We search 10 crystals that contain lead for a formation energy of −1.58 eV/atom within 0.09 eV/atom, running revPBE in the unnamed code on one candidate after another.

Below, the table shows the mean atomic mass already available for all candidates.

```
candidate               mean atomic mass (u)
TaAlPb2O6 (Fm-3m)                         72
BaZr2PbO6 (P4/mmm)                        62
Ba2PbBiS6 (C2/m)                          88
ZnPb3 (P6_3/mmc)                         172
Ba2PbBiO6 (C2/m)                          79
SnPb3Se2S2 (Pmmm)                        120
Ba4Zr2SnPbO12 (I4/mmm)                    62
BaHf2PbO6 (P4/mmm)                        80
BaTaAlPbO6 (F-43m)                        65
BaZrHfPbO6 (Pmmm)                         71
```

Earlier results for crystals that contain lead show that a higher mean atomic mass mostly goes with a higher formation energy. This guides the choice of the next candidate.

1. The first calculation, for BaZrHfPbO6, returns a formation energy of −2.72 eV/atom.
2. The result falls short of the target. We move to a higher mean atomic mass and take SnPb3Se2S2 (120 u), which yields −0.47 eV/atom.
3. A straight line through the last two results puts the target at a mean atomic mass of about 96 u. The closest remaining candidate is Ba2PbBiS6, at 88 u, and it gives −0.79 eV/atom.
4. To bring the value down, we pick a crystal with a lower mean atomic mass, TaAlPb2O6 at 72 u. It gives −2.03 eV/atom.
5. Fitting a straight line to the last two points gives a mean atomic mass of roughly 78 u. Of the remaining crystals, Ba2PbBiO6 comes closest at 79 u. It yields −1.60 eV/atom.

The result lies within the tolerance, so this is the crystal we look for, found after five runs.